Tuning the density of LaAlO3 (cubic perovskite) by strain along [110] under uniaxial stress

Goal: a density of 6.433 g/cm³ (within 0.007 g/cm³) for LaAlO3 (cubic perovskite), reached by changing the strain along [110] under uniaxial stress. Calculations were done with PBE in VASP. The possible settings were -2, -1, 0, +1 and +2 %, and runs were restricted to these.

Starting at +2 %, we obtained 6.345 g/cm³. Because stretching a crystal usually lowers its density and the last result was too low, the next setting followed directly: 0 %. Its run gave 6.418 g/cm³. The direction was right, but the step fell short. We went further, to −1 %, and got 6.455 g/cm³. Neither −1 % nor 0 % gave a result within the tolerance, although 6.433 g/cm³ lay between their results and no setting exists between them. The nearer one was 0 %, at 6.418 g/cm³. Interpolating linearly gave roughly −0.4 % for the target.